To find where the shortest interatomic distance of Sr (fcc) equals 4.24 Å within 0.02 Å, we vary the pressure and calculate each setting with r2SCAN in the unnamed plane-wave code. We compute this quantity only at -1, 0, 0.3, 0.7, 1.5, 3 and 10 GPa.

Starting at 0 GPa, we obtain a value of 4.31 Å. The value so far is too high. Since pressure usually brings the atoms closer together, the next run uses 0.7 GPa, which gives 4.23 Å.

The run at 0.7 GPa gives 4.23 Å and meets the target of 4.24 Å, after two runs in total. Between the runs, an interpolation gives exactly 4.24 Å at roughly 0.613 GPa.